At what strain along [1-100] under uniaxial stress does the band gap of LaAlO3 (R-3c) come to 4.26 eV, within 0.01 eV? To answer this, we carried out LAK calculations with VASP. Before these calculations, the structures were relaxed with a different method, LDA. Only the settings 0, +0.8, +1.6 and +2.4 % are accessible in these calculations.

Starting at 0 %, we obtain 4.72 eV. Because the first run was made at an extreme setting and its value came out too high, the search can move in one direction only. With +1.6 %, the result is 4.30 eV. The last step went in the right direction but not far enough, so the next run goes further, to +2.4 %. It gives 4.24 eV. None of the settings reaches the target of 4.26 eV within the tolerance. It lies between the results for the neighbours +1.6 % and +2.4 %. Of these, +2.4 % is closer, giving 4.24 eV, and a straight line between the two results reaches the target at about +2.13 %.

The table below lists all runs described above, in the order in which they were carried out.

<table>
<tr><th>strain (%)</th><th>band gap (eV)</th></tr>
<tr><td>0</td><td>4.72</td></tr>
<tr><td>1.6</td><td>4.30</td></tr>
<tr><td>2.4</td><td>4.24</td></tr>
</table>